Target: a volume per atom of 11.856 Å³ for Cu7Ir (P4/mmm), to within 0.005 Å³, by varying the strain along [110] under uniaxial stress. Calculations were done with PBEsol in GPAW 26.7.0. The settings open to us are limited to -1.5, -0.75, 0, +0.75 and +1.5 %.

Starting at +0.75 %, we obtain 11.867 Å³. The current value is too high. As stretching a crystal usually gives it more volume, 0 % is the sensible next step, and it gives 11.842 Å³. No setting meets the tolerance. The target of 11.856 Å³ lies between the results for the neighbouring settings 0 % and +0.75 %, but neither is close enough. The closer is +0.75 %, at 11.867 Å³. A straight line between the two results reaches the target at about +0.42 %.